## Search over pressure for a target volume per atom of BaZrAg2Te4 (Cmm2)

Goal: a volume per atom of 32.60 Å³ (tolerance 0.30 Å³) for BaZrAg2Te4 (Cmm2), by adjusting the pressure. Method: PBE in VASP. My runs are restricted to a fixed set of settings, namely 0, 1, 2 and 4 GPa.

I started at 0 GPa and obtained 35.79 Å³. At this point the result is too high. I know that pressure lowers the volume per atom, so the next setting to try is 2 GPa. It gave 32.73 Å³. The result lies within the tolerance of the target, so no further runs are needed.